The aim was to identify the share of Ga replaced by In at which GaAl3N4 (P3m1) has a lattice parameter c of 10.17 Å, within 0.02 Å. To this end, PET-MAD-S 1.6 calculations were carried out with UPET 0.3.1. Runs can be performed only at the settings 0, 33.3, 66.7 and 100 %, and no intermediate values are accessible.

A value of 10.08 Å resulted from the initial run at 0 %.

The first run was performed at an end of the range of settings and fell short of the target. The remaining candidates therefore lay on one side only, and the calculation was repeated with 33.3 %, giving 10.18 Å.

The deviation from the target of 10.17 Å is smaller than the tolerance, and the search was stopped at this point.